This search finds the pressure for which Cu3Au (Cu3Au type) reaches a longitudinal speed of sound of 5.0 km/s, with a tolerance of 0.1 km/s. Runs use PBEsol in Quantum ESPRESSO. The available settings are limited to 0, 4, 8 and 12 GPa. No other values can be run.

At 0 GPa, the result is 4.5 km/s. The opening run at the end of the available range fell short of the target. With one side excluded, 4 GPa is tried next. It gives 4.6 km/s. Not far enough yet. A run further on, at 8 GPa, gives 4.8 km/s. A straight-line estimate gives about 12.0 GPa. The nearest setting, 12 GPa, yields 5.0 km/s. With this result inside the tolerance, the search ends. It took four runs.